The task is to find, among 13 point defects in crystals that contain sulfur, one whose change in volume per atom is -2.98 % within 0.30 %. Candidates are calculated one by one with PET-OMat-S+D3(BJ), using UPET. As a starting point, the distance to the site's neighbours of each candidate is taken from earlier calculations and shown in the table.

```
candidate	crystal structure	defect	mean distance to neighbours (Å)
Zn2Cd2HgS5	R3m	20% Bi	2.7439
W3MoSe6S2	P3m1	Cl-doped, cell of 36 atoms	2.5048
In2CS	P3m1	5.56% Ti, +1% biaxial strain in the (0001) plane	2.0846
Mg4Te2SeS	Amm2	I-doped, cell of 32 atoms	2.9888
Mo4TeS7	Pm	25% Fe	2.3838
ZrHfSe2S2	P3m1	11.1% In, +2.4% biaxial strain in the (0001) plane	2.7165
ZrHf3Se2S6	Cm	I-doped, cell of 24 atoms	2.9220
LiCrS2	C2/m	Pb-doped, cell of 32 atoms	2.6337
Ga4Te2SeS	P3m1	6.25% Hg	2.6392
Mg3Zn3SeS5	P3m1	Sb-doped, cell of 48 atoms	2.6246
SeS	P2	16.7% Sb	2.6443
SnS2	P6_3mc	6.25% As	2.6881
Hf5Se4S6	P3m1	Y-doped, cell of 45 atoms	2.6857
```

Previous results for point defects in crystals that contain sulfur indicate that a larger distance to the site's neighbours mostly comes with a larger change in volume per atom. Candidates are chosen with this in mind. The search starts with Y-doped Hf5Se4S6. Its change in volume per atom is 0.77 %. Since the value exceeds the target, the search moves to Mo4TeS7 with 25% Fe, whose distance to the site's neighbours of 2.3838 Å is smaller. Its result is -2.95 %. The crystal sought is therefore this one, found within the tolerance of the target after two runs.